I sought the pressure at which the lattice parameter c of GeSnTe2S2 (Pm) comes to 6.443 Å with a tolerance of 0.030 Å, running PBE+D3(BJ) calculations in GPAW 26.7.0 at several settings. Calculations are available only at the following settings: 0, 1.5, 4.5 and 6 GPa.

The run at 0 GPa, with which I began, gives 6.698 Å.
It is known that pressure usually shortens the lattice parameters. With the current value too high, this points me towards 1.5 GPa, where the result is 6.459 Å.
This meets the target of 6.443 Å within the tolerance, which concludes the search.